Screening films with (010) faces for a target ionisation energy

We have 9 films with (010) faces and want the one with an ionisation energy of 6.32 eV, allowing 0.05 eV. The ionisation energy is calculated with PBEsol in VASP for one candidate at a time.

The table below lists the mean nearest-neighbour distance for each candidate, taken from earlier calculations.

```
candidate        crystal structure    film  mean nearest-neighbour distance (Å)
GaInN2(010)                     Cm  15.1 Å                                 1.97
AlIn2As2P(010)                Imm2  12.5 Å                                 2.49
SrSnS3(010)                   Pnma   7.7 Å                                 2.51
In2O3(010)                    Pbcn   5.5 Å                                 2.09
TaVCdO6(010)                    Cm   7.4 Å                                 1.83
La2MgTiO6(010)              P2_1/c   8.4 Å                                 2.02
Sr3As4(010)                   Fdd2   4.4 Å                                 2.75
OsP2(010)                     Pnnm   5.9 Å                                 2.24
Al2In3SbP4(010)                 Cm   6.2 Å                                 2.45
```

Earlier results tell us something useful here: among films with (010) faces, the ionisation energy is mostly lower when the mean nearest-neighbour distance is larger. The choice of candidates follows this trend.

First we calculate Al2In3SbP4(010) and obtain 5.28 eV.

That is too low, so the next candidate should have a smaller mean nearest-neighbour distance: In2O3(010), with 2.09 Å. It gives 6.35 eV.

We are within the tolerance now, so the search stops here with this crystal after two runs.